This section searches 10 crystals with the cubic perovskite structure for a minimum direct gap of 2.17 eV, with a tolerance of 0.09 eV. The calculations use PBEsol in FLEUR and proceed candidate by candidate. A separate relaxation with r2SCAN supplied the crystal structures. The mean atomic mass of every candidate is already known. The table lists it.

| candidate | mean atomic mass (u) |
|---|---|
| LaAlO3 | 42.78 |
| CsCdCl3 | 70.33 |
| NaPbI3 | 122.18 |
| KCdF3 | 41.70 |
| HfGeO3 | 59.82 |
| YAlO3 | 32.78 |
| ScAlO3 | 23.99 |
| RbPbBr3 | 106.48 |
| BaSiO3 | 42.68 |
| TlPbI3 | 158.46 |

Among crystals with the cubic perovskite structure, a higher mean atomic mass has in earlier results mostly gone together with a smaller minimum direct gap. The search draws on this tendency.

We begin with KCdF3, which gives 4.73 eV. This is too high, so a crystal with a higher mean atomic mass comes next. It is TlPbI3, with a mean atomic mass of 158.46 u, and it gives 1.26 eV. A straight line through the last two results puts the target at a mean atomic mass of about 127.84 u. Among the remaining candidates, NaPbI3 comes nearest with 122.18 u, and it gives 1.30 eV. This is too low, so a crystal with a lower mean atomic mass comes next. It is RbPbBr3, with a mean atomic mass of 106.48 u, and it gives 1.56 eV. The last two results define a straight line. It reaches the target at a mean atomic mass of roughly 69.65 u, so CsCdCl3, at 70.33 u, is next. Its value is 2.13 eV. This value is close enough to the target of 2.17 eV. The search among the crystals ends here.